Question: which of 11 crystals that contain titanium reaches a formation energy of −1.45 eV/atom, within 0.09 eV/atom? I compute candidates one by one using PBE in CP2K. For each candidate, the mean nearest-neighbour distance is already known from earlier calculations:

```json
[
  {"candidate": "Ti2CoMo", "structure": "P2/m", "mean nearest-neighbour distance (Å)": 2.58},
  {"candidate": "Ti2Pt2SiGe", "structure": "P-4m2", "mean nearest-neighbour distance (Å)": 2.57},
  {"candidate": "Ti4AlInC2", "structure": "P-6m2", "mean nearest-neighbour distance (Å)": 2.33},
  {"candidate": "TiNbSi3Ge", "structure": "C2", "mean nearest-neighbour distance (Å)": 2.58},
  {"candidate": "TiGaO3", "structure": "R3c", "mean nearest-neighbour distance (Å)": 1.97},
  {"candidate": "TiSi", "structure": "P6_3/mmc", "mean nearest-neighbour distance (Å)": 2.48},
  {"candidate": "TiTaAl2", "structure": "P4/mmm", "mean nearest-neighbour distance (Å)": 2.82},
  {"candidate": "HfTiO4", "structure": "P2_1", "mean nearest-neighbour distance (Å)": 1.99},
  {"candidate": "HfTiNb2N4", "structure": "P2/m", "mean nearest-neighbour distance (Å)": 2.18},
  {"candidate": "CaTiSeO2", "structure": "P3m1", "mean nearest-neighbour distance (Å)": 2.17},
  {"candidate": "ZrTi3N4", "structure": "C2/m", "mean nearest-neighbour distance (Å)": 2.12}
]
```

For crystals that contain titanium, earlier results show mean nearest-neighbour distance and formation energy mostly rising together: a larger mean nearest-neighbour distance usually means a higher formation energy. I pick candidates accordingly.

1. The first candidate is HfTiO4, and its formation energy comes out as −3.28 eV/atom.
2. Too low. I pick TiSi, with a larger mean nearest-neighbour distance of 2.48 Å, and get −0.08 eV/atom.
3. The linear estimate from the last two runs is a mean nearest-neighbour distance near 2.27 Å. The closest remaining candidate is Ti4AlInC2, at 2.33 Å. It gives −0.74 eV/atom.
4. From a straight line through the two latest results, the target lies near a mean nearest-neighbour distance of 2.17 Å. CaTiSeO2, with 2.17 Å, is closest and gives −2.42 eV/atom.
5. Fitting a straight line to the last two results gives a mean nearest-neighbour distance of about 2.26 Å. The nearest candidate left is HfTiNb2N4, at 2.18 Å, which gives −1.47 eV/atom.

This crystal fits the requirement. Search complete.